### Locating the biaxial strain in the (001) plane at which Sr2ZnN2 (I4/mmm) reached the desired volume per atom

For Sr2ZnN2 (I4/mmm), the aim was to find the biaxial strain in the (001) plane at which the volume per atom came to 19.5 Å³, to within 0.1 Å³. This was done by calculations with PET-MAD-S 1.6, using UPET. Only the settings -1, 0, +1 and +2 % were open to calculation.

At -1 %, the first calculation yielded 18.6 Å³. The value obtained so far was too low. Since stretching a crystal usually gives it more volume, the next run used 0 %, which gave 18.9 Å³. A linear estimate from the last two runs placed the target near +2.0 %. The run was made at the nearest available setting, +2 %, and gave 19.5 Å³. The result at +2 %, 19.5 Å³, was close enough to 19.5 Å³, and the search stopped there.

All calculations mentioned in this section appear below, listed in the sequence in which they were run.

| strain (%) | volume per atom (Å³) |
|---|---|
| -1 | 18.6 |
| 0 | 18.9 |
| 2 | 19.5 |